The task is to find, among 12 crystals of space group I-4m2, one with a c-axis phonon-limited hole mobility at 300 K of 162 cm²/(V s), within 9 cm²/(V s). Candidates are calculated one after another with r2SCAN in VASP. The mobility also draws on other calculations: HSE06 bands from VASP, and GGA electron–phonon couplings from Quantum ESPRESSO. Earlier calculations provide the band gap of all candidates, listed here.

```
candidate,band gap (eV)
Al2GaSbAs2,1.33
Al2InP3,1.88
Al2GaBiAs2,0.70
AlGa2P3,1.91
Al2GaP3,1.91
Al2InAs3,1.58
Ga3AsP2,1.75
Al2InAsP2,1.84
AlIn2AsP2,1.36
Zn2BeSeS2,2.97
In3AsP2,0.69
AlGa2AsP2,1.77
```

Among crystals of space group I-4m2, a larger band gap has mostly gone with a lower c-axis phonon-limited hole mobility at 300 K in earlier results. This guides which candidate to try next.

1. First, Al2InAsP2 is calculated, with a result of 181 cm²/(V s).
2. The value is too high. Al2GaP3, whose band gap is larger at 1.91 eV, comes next and gives 138 cm²/(V s).
3. Because the last result is too low, the next choice is Al2InP3, a crystal with a smaller band gap (1.88 eV). It gives 163 cm²/(V s).

This crystal therefore meets the target of 162 cm²/(V s), and the search is complete.